Finding the thickness of a hydrogen-capped film with (110) faces at which SiGe2Sn (I-42d) reaches a target ionisation energy

The question here is at which thickness of a hydrogen-capped film with (110) faces the ionisation energy of SiGe2Sn (I-42d) reaches 4.445 eV, within 0.020 eV, and we answer it with PBEsol calculations in VASP. Keep in mind, though, that runs are possible at 4.1, 6.2, 8.2 and 10.3 Å and nowhere in between.

Our opening run at 8.2 Å yields 4.528 eV.

We're too high, and we need a second point to see the trend, so we run at 10.3 Å. The result is 4.458 eV.

That is within the tolerance of the target, so the search stops here.